From 12 crystals that contain sodium, a crystal with a Young's modulus of 38 GPa, within 3 GPa, is to be found. Candidates are calculated singly with CHGNet 0.3.0 in the chgnet package.

Earlier calculations give the following values of volume per atom for the candidates.

| candidate | structure | volume per atom (Å³) |
|---|---|---|
| Na2FeCoF6 | C2/m | 12.2 |
| Na2CoSnO4 | C2/m | 11.8 |
| Na2MnFeF6 | C2/m | 12.7 |
| Na2TaOsO6 | R-3 | 11.9 |
| Na3As | P6_3/mmc | 25.6 |
| K2NaRhF6 | Fm-3m | 15.4 |
| NaLiMg2V2O8 | Amm2 | 11.9 |
| K2NaAlF6 | Fm-3m | 14.0 |
| NaSbO3 | R-3 | 13.6 |
| Na2VOsO6 | R-3 | 11.0 |
| NaTiAgWO6 | R3 | 11.9 |
| KNa3H4 | Pm-3m | 15.7 |

In choosing among the candidates, use is made of the observation that, for crystals that contain sodium, a larger volume per atom mostly goes with a lower Young's modulus.

For Na2VOsO6, the first candidate, the Young's modulus comes out as 90 GPa. Since the value is too high, KNa3H4 is calculated next for its larger volume per atom of 15.7 Å³. The result is 26 GPa. A straight line through the last two results puts the target at a volume per atom of about 14.8 Å³. K2NaRhF6 comes nearest among those left (15.4 Å³) and gives 39 GPa. This crystal is therefore the one that was sought, and the search ends.